This search asks which of 11 germanium vacancies reaches a defect formation energy of 7.3 eV, with a tolerance of 0.3 eV. The calculations use r2SCAN+rVV10 in the unnamed code and treat the candidates one by one. Earlier calculations have already provided the maximum shift of a host atom for every candidate, as shown in the table below.

| candidate | crystal structure | defect | max. shift of a host atom (Å) |
|---|---|---|---|
| ZrHfGe2O8 | I-4 | Ge vacancy (site 1 of 2), cell of 23 atoms | 0.128 |
| SiGe | zinc blende | Ge vacancy, cell of 31 atoms | 0.180 |
| Ti3Co3SiGe2 | P-6 | Ge vacancy (next to 3 Co and 6 Ti), cell of 26 atoms | 0.258 |
| GaGe3BiTe6 | R3m | Ge vacancy (site 2 of 3), cell of 32 atoms | 0.238 |
| Ge2Sn2Se3S | Pm | Ge vacancy (site 2 of 4), cell of 31 atoms | 0.574 |
| GeSiC2 | P-6m2 | Ge vacancy, cell of 35 atoms | 0.119 |
| Ge2SiN4 | R3m | Ge vacancy (6-fold site), cell of 27 atoms | 0.161 |
| Ge4SnTe4Se | R3m | Ge vacancy (site 4 of 4), cell of 29 atoms | 0.185 |
| Si3Ge5Sn2 | Imm2 | Ge vacancy (site 2 of 3), cell of 29 atoms | 1.770 |
| InGe2SbTe5 | P3m1 | Ge vacancy (site 2 of 2), cell of 35 atoms | 0.203 |
| Si3Ge2 | Imm2 | Ge vacancy (site 4 of 4), cell of 29 atoms | 0.293 |

Earlier results for germanium vacancies show that those with a larger maximum shift of a host atom mostly have a lower defect formation energy, and we can use this to guide our choice.

The first candidate is the Ge vacancy in Si3Ge5Sn2, and the calculation gives a defect formation energy of 2.4 eV.

To bring the value up toward the target, we pick a crystal with a smaller maximum shift of a host atom, namely the Ge vacancy in Ge2Sn2Se3S with 0.574 Å. It yields 1.4 eV.

With the Ge vacancy in Ge2Sn2Se3S, the value went the wrong way, so the maximum shift of a host atom cannot be the only thing that counts. The search goes on. Since the result is too low, the next candidate should have a smaller maximum shift of a host atom. The Ge vacancy in GeSiC2, at 0.119 Å, gives 7.5 eV.

This crystal therefore meets the target of 7.3 eV within the tolerance, and the search stops after three runs.